The aim is to establish, by r2SCAN calculations in the unnamed code, the uniaxial strain along z at which the pressure of InP (zinc blende) equals 1.41 GPa to within 0.09 GPa. Calculations can only be run at the following settings: -3, -2.5, -2, -1.5, -1 and -0.5 %.

At -2.5 % the result is 1.81 GPa. The value so far is too high. Since stretching a crystal lowers the pressure in it, the next setting is -1.5 %, on the side this indicates. It gives 1.06 GPa. A straight line through the last two runs reaches the target at about -1.97 %. The nearest available setting is -2 %, which gives 1.43 GPa. This meets the target of 1.41 GPa within tolerance. The search is complete after three runs.